To find out at which biaxial strain in the (0001) plane the mean nearest-neighbour distance of GaInSeS (R3m) equals 2.4917 Å to within 0.0020 Å, a series of MACE-MPA-0+D3(BJ) calculations was run in MACE 0.3.16. Only the settings -1.6, -0.8, 0, +0.8 and +1.6 % were available for the runs.

At +0.8 %, the first calculation gives 2.5182 Å. Physics gives a clear hint here: stretching a crystal usually moves its atoms apart. With the value too high, the next setting to try was 0 %, and it produced 2.5098 Å.

A linear estimate from the last two runs puts the target near -1.72 %, so I chose the nearest available setting, -1.6 %, where the result is 2.4931 Å. That is within the tolerance, so this run concluded the search.